**Tuning the volume per atom of WSiC2 (Cm) by biaxial strain in the (001) plane**

The volume per atom of WSiC2 (Cm) should reach 11.8 Å³ within 0.1 Å³. The biaxial strain in the (001) plane is varied to find the point. Method: PET-OMat-S, program: UPET. The available settings are -2.4, -1.6, -0.8 and 0 %. No others can be run.

First setting -1.6 %. The value comes out as 11.5 Å³. The result is too low. From physics, stretching a crystal usually gives it more volume. That points to -0.8 % as the next setting. -0.8 % gives 11.6 Å³. Right direction, too short a step. Next: 0 %. Result: 11.8 Å³. The target was 11.8 Å³. This result is within the tolerance. No further runs are needed.